### Identification of a crystal with a specified bulk modulus among crystals of two elements

Calculations with PBEsol in the unnamed plane-wave code were run one candidate at a time to find which of 16 crystals of two elements gives a bulk modulus of 210.07 GPa within 8.00 GPa. Earlier calculations had given the following values of volume per atom for the candidates.

| candidate | structure | volume per atom (Å³) |
|---|---|---|
| LuSe | rock salt | 21.375 |
| PdSn2 | fluorite | 22.297 |
| PtSn | NiAs type | 20.030 |
| BaGe5 | P6/mmm | 22.022 |
| LaS | rock salt | 24.461 |
| TaRh | P4/nmm | 15.759 |
| PtSb | NiAs type | 20.596 |
| TiSi2 | Fddd | 13.788 |
| ZnO | wurtzite | 11.778 |
| InBi | zinc blende | 37.946 |
| WMo3 | Fm-3m | 15.420 |
| AuP2 | P2_1/c | 18.492 |
| InSb | zinc blende | 34.624 |
| SnO2 | fluorite | 10.953 |
| Nb2Mo | I4/mmm | 16.678 |
| ThBi | NiAs type | 33.895 |

The candidates were ordered using a trend found in earlier results for crystals of two elements: those with a larger volume per atom mostly had a lower bulk modulus.

TaRh was calculated first. Its bulk modulus came out at 234.96 GPa.

To bring the value down, a larger volume per atom was needed. AuP2, at 18.492 Å³, was calculated and returned 63.12 GPa.

The last two results, joined by a straight line, indicated a volume per atom of roughly 16.155 Å³. The next candidate was Nb2Mo (16.678 Å³), giving 210.94 GPa.

This crystal satisfied the criterion, and the search was closed.